This search targets a density of 4.634 g/cm³, within 0.005 g/cm³, for ZnCd3S4 (Pm). The variable is the biaxial strain in the (001) plane, and PET-MAD-S 1.6 calculations in UPET 0.3.1 supply each value. Only the settings -1, -0.5, 0, +0.5 and +1 % enter the calculations, so the answer must come from among them.

Starting at +1 %, we find 4.581 g/cm³. The current result is too low, and stretching a crystal usually lowers its density. The next run therefore uses 0 % and yields 4.633 g/cm³. This meets the target of 4.634 g/cm³ within the tolerance, so no further runs are needed.